This section determines the biaxial strain in the (0001) plane required for Sc2AlGaO6 (R3) to reach a mean nearest-neighbour distance of 1.945 Å within 0.002 Å. All runs were performed in UPET 0.3.1 at the PET-OMAD-S level. The runs are restricted to the settings 0, +1.2, +2.4 and +3.6 %.

An initial calculation at +3.6 % resulted in 1.978 Å.

It is known that stretching a crystal usually moves its atoms apart. Because the current value is too high, +1.2 % was chosen next, and it yielded 1.950 Å.

Since the target was approached but not reached, the setting was taken further to 0 %, where 1.938 Å was obtained.

Between 0 % and +1.2 %, two adjacent settings, the target of 1.945 Å is crossed, but neither result is close enough to it. The nearest value is 1.950 Å, for +1.2 %. By linear interpolation, the target would be reached at about +0.7 %.